### Screening films with (110) faces for a given value of electron affinity

Among 9 films with (110) faces, the aim is to find a crystal with an electron affinity of 2.343 eV, within 0.080 eV. The calculations use PW91 in Quantum ESPRESSO and treat one candidate at a time. Structural relaxation had been done earlier, with PBEsol. For each candidate, the band gap is already known from earlier calculations and is given below.

```
candidate     crystal structure                    film  band gap (eV)
GaSb(110)           zinc blende                  10.8 Å            0.5
LiAgCl2(110)                  –  7 Å, Ag at the surface            2.0
InAs(110)           zinc blende                  12.9 Å            0.6
HgS(110)            zinc blende                  10.4 Å            0.5
GaN(110)            zinc blende                   9.5 Å            1.6
SiGe(110)           zinc blende         7.8 Å, H-capped            1.3
TlBr(110)             rock salt                   4.6 Å            3.4
HfNF(110)          half-Heusler                  16.3 Å            3.2
Si3Ge2(110)                C2/m         7.7 Å, H-capped            1.5
```

Since earlier results for films with (110) faces show that those with a larger band gap mostly have a smaller electron affinity, the band gap of each candidate offered a guide to where its electron affinity would lie.

The search starts with GaN(110), which gives an electron affinity of 4.206 eV.

With the value too high, a candidate with a larger band gap follows. TlBr(110), whose band gap is 3.4 eV, gives 2.306 eV.

With this, the search has found the crystal it was looking for after two runs.